At what biaxial strain in the (0001) plane does the band gap of Ba2NF (P-3m1) reach 2.162 eV, to within 0.020 eV? We answer this with HSE06@PBE calculations in GPAW 26.7.0. Note for reference: the atomic positions and cells were relaxed with PBE before these calculations were run. Calculations are available only at 0, +1.5, +3 and +4.5 %, so the answer has to be one of these settings.

A first calculation at 0 % yields 2.606 eV. The first run used a setting at the end of the available range, and its result was too high. Only settings on one side therefore remain, and the next to try is +3 %, which gives 2.315 eV. Fitting a straight line to the last two runs puts the target at about +4.6 %. We take +4.5 %, as close as we can get, and find 2.151 eV. That is close enough to 2.162 eV, and the search stops after three runs.